In this example we ask at which pressure the change in volume per atom of YNi4B (P6/mmm) reaches -1.48 %, within 0.20 %. We answer the question with calculations using PBEsol in Quantum ESPRESSO 7.5. The available settings are limited to 2.5, 5, 7.5 and 10 GPa, and the answer must be sought among these.

We begin at 7.5 GPa and obtain -3.84 %. The result falls short of the target. With only one point, the right direction is unknown, so a second calculation follows at 2.5 GPa. It gives -1.38 %. This lies within the tolerance, and we stop the search at this point.